The aim here is to find the biaxial strain in the (0001) plane at which FeCo (WC type) has a mean nearest-neighbour distance of 2.509 Å, give or take 0.002 Å, using calculations with MEAM in LAMMPS. Any answer has to come from a short list, since runs are available at -1.5, -1, -0.5 and 0 % and nowhere in between.

At 0 %, the starting point, the result is 2.523 Å.
At this point the value is too high. It is well established that stretching a crystal usually moves its atoms apart, so -1 % is the sensible next step. It gives 2.498 Å.
A linear estimate from the last two runs points to roughly -0.56 %, so the next run is at -0.5 %, the nearest available, giving 2.510 Å.
That lies within the tolerance, and no further runs are needed.